Tuning the Fermi velocity of LaTe (rock salt) by biaxial strain in the (110) plane

This section determines the biaxial strain in the (110) plane for which LaTe (rock salt) has a Fermi velocity of 6.049 ×10⁵ m/s, with a tolerance of 0.010 ×10⁵ m/s. The calculations were done with GPAW at the PBE level. The input structures were relaxed with r2SCAN prior to this work. Settings other than -1.5, -0.75, 0, +0.75 and +1.5 % cannot be run.

A first calculation at 0 % yields 6.078 ×10⁵ m/s. As the value is too high and one run gives no direction, a second calculation is performed at +1.5 %, with the result 5.944 ×10⁵ m/s. Between 0 % and +1.5 % the result crosses the target, so +0.75 % is chosen next, giving 6.004 ×10⁵ m/s. The search ends without a match. Between the adjacent settings 0 % and +0.75 % the result crosses the target of 6.049 ×10⁵ m/s, yet both results lie outside the tolerance. Best result: 6.078 ×10⁵ m/s, at 0 %. Estimated setting for 6.049 ×10⁵ m/s by linear interpolation: about +0.29 %.